**Finding the biaxial strain in the (010) plane that gives Hf2Ti2CN3 (Pmm2) a chosen volume per atom**

Here we search for the biaxial strain in the (010) plane that gives Hf2Ti2CN3 (Pmm2) a volume per atom of 10.657 Å³, to within 0.040 Å³. The calculations are done with PBE, using VASP. To answer this, we work with a short list of settings: -1.5, 0, +1.5 and +3 %. No other settings can be used for the runs.

As a starting point we choose 0 %, and the calculation gives 10.913 Å³. Let us use what we know from physics. The current value is too high, and stretching a crystal usually gives it more volume. That points us toward -1.5 %, and the calculation gives 10.665 Å³. This is within the tolerance, so we stop. In total the search needed two runs.